Which of 9 films that contain aluminium has an ionisation energy of 4.5 eV, within 0.1 eV? The ionisation energy is calculated with PBE in GPAW 26.7.0, one candidate at a time.

Earlier calculations give the following values of band gap for the candidates.

| candidate | crystal structure | film | band gap (eV) |
|---|---|---|---|
| AlP(10-10) | wurtzite | 10.1 Å | 1.8 |
| Al3As2P(11-20) | P3m1 | 9.9 Å | 0.9 |
| Al5Ga5As6P4(11-20) | – | 10 Å, P at the surface | 0.9 |
| Al3PN2(110) | Cmc2_1 | 15.1 Å | 2.4 |
| AlInBAs3(11-20) | P3m1 | 7.9 Å | 0.8 |
| Al2TeC(11-20) | R3m | 9.2 Å | 0.5 |
| AlGaBiAs(11-20) | R3m | 10.8 Å | 0.3 |
| Al4As3F3(010) | Cm | 5.9 Å | 1.2 |
| AlCuO2(11-20) | P6_3/mmc | 5.8 Å | 1.5 |

Earlier results for films that contain aluminium show that a larger band gap mostly comes with a higher ionisation energy. This trend guides the choice of candidates.

For Al5Ga5As6P4(11-20), the first candidate, the ionisation energy comes out as 5.2 eV.

The value lies above the target, so AlGaBiAs(11-20), whose band gap is smaller at 0.3 eV, is calculated next. It gives 4.5 eV.

The search ends here, since this crystal meets the target within the tolerance.